The thickness of a film with (100) faces at which Ni4BiAs3 (Imm2) attains a mean nearest-neighbour distance of 2.3360 Å, within 0.0004 Å, is sought through calculations with PBEsol in the unnamed code. The runs are restricted to 3.7, 5.5, 7.3 and 9.2 Å.

At 9.2 Å the result is 2.3404 Å. A value above the target at the outermost setting leaves settings on one side only. The next, 5.5 Å, yields 2.3352 Å. The target lies between the results at 5.5 Å and 9.2 Å, so 7.3 Å is tried next, giving 2.3363 Å. The result matches the target of 2.3360 Å within the tolerance, so the search ends after three runs.

All runs are summarized below in the order in which they were carried out.

| thickness (Å) | mean nearest-neighbour distance (Å) |
|---|---|
| 9.2 | 2.3404 |
| 5.5 | 2.3352 |
| 7.3 | 2.3363 |